Problem: at which biaxial strain in its plane does the band gap of In2SeS (single layer) reach 1.729 eV, within 0.040 eV? We answer this with calculations using PBE in CP2K. The calculations are limited to the settings -1.5, 0, +1.5 and +3 %.

At 0 %, the calculation gives 1.477 eV. We are below the target. To find the direction, we make a second run at +3 %. It yields 1.011 eV. A straight line through the last two runs reaches the target at about -1.6 %. The nearest available setting is -1.5 %. It gives 1.722 eV. That is close enough to 1.729 eV. No further run is needed.